A bulk modulus of 65.78 GPa, with a tolerance of 5.00 GPa, is to be found among 10 crystals that contain silver. Each candidate is calculated separately with PBE in VASP. For each candidate, volume per atom is already known from earlier calculations and is listed here:

\begin{tabular}{lr}
\hline
candidate & volume per atom (Å³) \\
\hline
TiAg (CsCl type) & 17.7 \\
AgSbS2 (R3m) & 24.1 \\
Ag8SeS3 (Pm-3m) & 20.7 \\
AlAgTe2 (P-3m1) & 25.4 \\
TaAg2SbO6 (R-3) & 12.3 \\
AlAgRhRu (F-43m) & 14.8 \\
Cu3AgCl4 (P-43m) & 21.7 \\
Li7Ag2N3 (R-3m) & 11.8 \\
CdAg2Pb (Pmm2) & 22.3 \\
NaAgO (P4/mmm) & 16.3 \\
\hline
\end{tabular}

For crystals that contain silver, earlier results show that a larger volume per atom mostly goes with a lower bulk modulus. This was used to guide the choice. Cu3AgCl4 was calculated first and gives 42.92 GPa. The value is too low. A candidate with a smaller volume per atom, Ag8SeS3 at 20.7 Å³, was calculated next and yields 62.77 GPa. With the target of 65.78 GPa matched within tolerance, the search ends at this crystal after two runs.